## Solution sheet: maximum gap near the Fermi level of point defects in crystals that contain aluminium

The candidates are 15 point defects in crystals that contain aluminium. The goal is a maximum gap near the Fermi level of 1.561 eV, within 0.090 eV. We calculate the maximum gap near the Fermi level of one candidate after another, with PBE in VASP. Earlier calculations provide the distance to the site's neighbours. The table shows it for each candidate.

| candidate | crystal structure | defect | mean distance to neighbours (Å) |
|---|---|---|---|
| Sc2AlN3 | C2/m | 25% Sr | 2.592 |
| AlInO3 | R32 | 4.17% N | 2.072 |
| Al6SbAs4P | Cm | Sn-doped, cell of 24 atoms | 2.705 |
| AlAs | wurtzite | Zn-doped, cell of 36 atoms | 2.478 |
| Al2SeS | – | Br-doped, sheet, cell of 36 atoms | 2.626 |
| AlGaCu2S4 | I-4 | Si-doped, cell of 32 atoms | 2.306 |
| AlSb | wurtzite | Sn-doped, cell of 36 atoms | 2.892 |
| AlN | wurtzite | P-doped, cell of 36 atoms | 2.212 |
| YScAlN3 | P3m1 | S-doped, cell of 24 atoms | 2.475 |
| AlInP2 | P3m1 | Pb-doped, cell of 36 atoms | 2.736 |
| Al2GaInN4 | P3m1 | Y-doped, cell of 32 atoms | 2.181 |
| Al2HgS4 | spinel | 6.25% Co | 2.319 |
| Al3Ga2InN6 | Cm | Ge-doped, cell of 36 atoms | 1.916 |
| AlGa4B3N8 | Pmm2 | Ge-doped, cell of 32 atoms | 1.869 |
| GaAlSb2 | P-4m2 | Sn-doped, cell of 32 atoms | 2.659 |

The rule for point defects in crystals that contain aluminium is simple. A larger distance to the site's neighbours mostly comes with a smaller maximum gap near the Fermi level. So distance to the site's neighbours guides the search.

Start with Ge-doped AlGa4B3N8. The result is 2.538 eV. Above the target. The next candidate, P-doped AlN, has a larger distance to the site's neighbours of 2.212 Å. It gives 3.049 eV. P-doped AlN went the wrong way, against the rule of thumb. The distance to the site's neighbours alone does not decide the result. We continue. With the result too high, I turned to Pb-doped AlInP2, which has a larger distance to the site's neighbours (2.736 Å), and obtained 0.346 eV. The last two results give a straight line. The target lies at a distance to the site's neighbours of about 2.500 Å. Of the candidates left, Zn-doped AlAs is closest (2.478 Å). It gives 1.607 eV. The result meets 1.561 eV. This is the crystal we sought, found after four runs.